Among 12 crystals of space group I-4m2, the one with a minimum direct gap of 1.300 eV, within 0.050 eV, was sought by calculating one candidate after another with r2SCAN in VASP.

Known from earlier work, the volume per atom of each candidate appears in the table below.

| candidate | volume per atom (Å³) |
|---|---|
| Zn3TeS2 | 22.327 |
| In3As2P | 27.544 |
| KInF4 | 16.557 |
| RbCa2AsSe | 40.753 |
| Y2GeTe4 | 32.539 |
| Ga3As2P | 21.876 |
| Ti3NiPt2Ge3 | 16.673 |
| In2H2C | 18.377 |
| Al2In2BN5 | 11.266 |
| ZrHfS4 | 23.746 |
| Al3As2P | 22.040 |
| ZnCd2S3 | 23.342 |

The choice of candidates was guided by a trend seen earlier for crystals of space group I-4m2: where the volume per atom is larger, the minimum direct gap is mostly smaller. The search begins with Al2In2BN5, which gives a minimum direct gap of 1.423 eV. Since the result lies above the target, the next candidate has a larger volume per atom. It is KInF4, at 16.557 Å³, and it gives 4.847 eV. Contrary to the rule of thumb, KInF4 takes the value further from the target, which shows that the volume per atom does not decide everything, and the search continues. Being too high, the result leads to RbCa2AsSe, a candidate with a larger volume per atom of 40.753 Å³. Its calculation gives 1.142 eV. As the result falls short of the target, Y2GeTe4, with a smaller volume per atom of 32.539 Å³, is calculated next and gives 0.811 eV. The result for Y2GeTe4 moved away from the target, against the rule of thumb, so the volume per atom is evidently not all that counts. The search goes on. Being too low, the result leads to ZrHfS4, a candidate with a smaller volume per atom of 23.746 Å³. Its calculation gives 1.277 eV. This is the crystal that was sought, and the search ends here.